We sought to identify which of 15 crystals of space group R-3 has a formation energy of −2.14 eV/atom, to within 0.10 eV/atom, by calculating the formation energy of one candidate at a time with PBEsol in GPAW 26.7.0.

Prior calculations have established the volume per atom of all the candidates, and we summarise them as follows.

```
candidate  volume per atom (Å³)
CoSnO3                   11.211
Mg3WO6                   10.928
CaCdC2O6                 11.774
CaMg3Te8                 29.925
CaLa2FeO6                12.681
Ti2SnPbO6                15.299
MgTiSe3                  21.674
Sc2SnPbO6                14.026
Na2BiPO6                 10.681
SbTe3H                   24.837
Ti3SnO8                   9.894
Ir3RuSe8                 17.825
LiBi6Se8                 27.130
Al6Ru                    14.953
Sb3Se8                   25.801
```

Among crystals of space group R-3, earlier results show that a larger volume per atom generally goes with a higher formation energy. This trend guided the choice of candidates. The first candidate, Mg3WO6, gave a formation energy of −2.57 eV/atom. With the result below the target, the search moved to Sc2SnPbO6, whose volume per atom is larger at 14.026 Å³, and obtained −2.44 eV/atom. A straight line through the last two results places the target at a volume per atom of about 21.175 Å³. Of the remaining candidates, MgTiSe3 (21.674 Å³) comes closest, and it gave −1.09 eV/atom. Linear estimation from the two most recent results points to a volume per atom of about 15.726 Å³. Among the remaining crystals, Ti2SnPbO6, with 15.299 Å³, is closest and gave −2.17 eV/atom. As the value lies within the tolerance, this is the crystal sought, found after four runs.